## Finding the shear strain between [1-100] and [11-20] at which Mo2Se3S (P3m1) reaches a chosen mean nearest-neighbour distance

For Mo2Se3S (P3m1), the question is what shear strain between [1-100] and [11-20] gives a mean nearest-neighbour distance of 2.4849 Å, within 0.0008 Å. Runs at different settings were calculated in GPAW with PBE+D3(BJ). Only a fixed set of settings is available for the runs, namely 0, +1.5, +3 and +4.5 %.

At +1.5 %, the first calculation gives 2.4794 Å. The result lies below the target, but with only one run it is not clear which way to move. A second run at 0 % gives 2.4848 Å. This result is close enough to the target of 2.4849 Å, and the search stops after two runs.